# Among crystals that contain nickel: which crystal has the maximum zone-centre phonon frequency without LO shift we need

Here we search 11 crystals that contain nickel for a maximum zone-centre phonon frequency without LO shift of 209.3 cm⁻¹. The tolerance is 8.0 cm⁻¹. We calculate one candidate after the other with PET-OMat-S in UPET. Here is the mean atomic mass of each candidate. These values are already known.

| candidate | mean atomic mass (u) |
|---|---|
| NiAg3 (Cu3Au type) | 95.6 |
| Ni2Ru2SiGe3 (Pm) | 70.7 |
| Ni3RuSi2 (P-3m1) | 55.6 |
| Ni3Au5 (P4mm) | 145.1 |
| Ti3NiRh2 (P-3m1) | 68.0 |
| Ni4AgSn2Sb (I4/mmm) | 87.7 |
| Co2Ni2Si7Sn (Fmm2) | 45.9 |
| NiCuAg2Sn2 (Immm) | 95.9 |
| ZrNiGe (half-Heusler) | 74.2 |
| Ni4BC (I422) | 42.9 |
| NiIrRu2 (P3m1) | 113.3 |

Earlier results give us a rule of thumb for crystals that contain nickel. When the mean atomic mass is higher, the maximum zone-centre phonon frequency without LO shift is mostly lower. This guides which candidate we try. Our first calculation is for Ti3NiRh2. It gives 226.1 cm⁻¹. That is too high. So next we pick a crystal with a higher mean atomic mass: ZrNiGe, at 74.2 u. It gives 245.0 cm⁻¹. This is further from the target than before, even though ZrNiGe was chosen by the rule of thumb. Clearly the mean atomic mass is not the only thing that matters. We keep going. We are above the target. So we look for a higher mean atomic mass. Ni4AgSn2Sb, at 87.7 u, gives 208.8 cm⁻¹. This is the crystal we were looking for.